Which of these 11 films with (100) faces has an ionisation energy of 3.446 eV, within 0.100 eV? The ionisation energy is calculated with PBEsol in SIESTA 5.4.2, one candidate at a time. The table below lists the band gap of each candidate, as found in earlier calculations.

```
candidate       crystal structure                     film  band gap (eV)
AlPS4(100)                    I-4                    5.5 Å            2.8
NaCuSe(100)                P4/nmm                   10.1 Å            0.2
SnO2(100)                  rutile                    4.8 Å            1.8
LaNbSi2O8(100)              I-4m2                    6.9 Å            2.5
Li3PS4(100)                 I-42m                   11.1 Å            2.3
AlIn4SbP4(100)                I-4                   14.0 Å            0.9
SiSn(100)                    Pmm2          6.3 Å, H-capped            1.4
Al3InO6(100)                    –  12 Å, In at the surface            3.2
MgZn3O4(100)                 Imm2                    6.9 Å            1.5
Si2Ge3Sn(100)               I-4m2          8.1 Å, H-capped            0.9
HfO2(100)                  Pca2_1                   10.5 Å            2.6
```

In earlier results for films with (100) faces, the ones with a larger band gap have mostly had a higher ionisation energy too. We use this to pick the next candidate. We start with SiSn(100), which gives 4.599 eV. The result is above the target, so the next candidate should have a smaller band gap. AlIn4SbP4(100), with 0.9 eV, comes out at 4.467 eV. That is too high, so next comes a crystal with a smaller band gap: NaCuSe(100), at 0.2 eV. It gives 3.445 eV. So this is the crystal we were looking for.